The biaxial strain in the (0001) plane is varied until the maximum atomic spin moment of TaFeS4 (P-6m2), calculated with WC in GPAW, lies within 0.01 μB of 1.52 μB. Before these calculations, all structures had been relaxed with rev-vdW-DF2. Calculations are available only at 0, +1.5, +3 and +4.5 %.

A first run at 0 % yields 1.49 μB.
Too low at the end of the range: the first run leaves only one side to search. Running +1.5 % next gives 1.54 μB.
The search ends without a match. Settings 0 % and +1.5 % are neighbours whose results enclose 1.52 μB, yet both miss the tolerance. The best available is +1.5 % (1.54 μB), and interpolating between the two gives about +0.9 %.